Among 13 crystals that contain arsenic, a crystal with a bulk modulus of 38 GPa (tolerance 3 GPa) is sought. Candidates are calculated one after the other with PET-OMat-S using UPET. Values of the volume per atom are available for all candidates from earlier calculations. They are set out in the following table.

| candidate | volume per atom (Å³) |
|---|---|
| MgSnAsP (I2_12_12_1) | 27.0 |
| AlIn2As3 (P-3m1) | 22.0 |
| K4ZnAsP (R3m) | 36.2 |
| B6Sb5As (P3m1) | 17.6 |
| Ga2AgAsSeS (C222_1) | 24.0 |
| In6Sb5As (Cm) | 35.3 |
| CrFeBAs (Pmn2_1) | 11.3 |
| Al3As2P (Imm2) | 22.6 |
| Na2Al2SiAs (P4mm) | 21.9 |
| Cd2GeSnAs4 (Aem2) | 28.2 |
| Sc2ZrAs2Se2 (Pmmm) | 22.8 |
| Ba3Cu2As4 (C2/m) | 28.0 |
| AlB3As4 (P-43m) | 16.4 |

For crystals that contain arsenic, a lower bulk modulus has mostly been found together with a larger volume per atom in earlier results, and candidates are chosen on this basis.

A first calculation is made for CrFeBAs, giving 155 GPa. Since the result is too high, a larger volume per atom is required. The candidate In6Sb5As (35.3 Å³) gives 40 GPa. The crystal looked for is thus identified, its result matching the target of 38 GPa.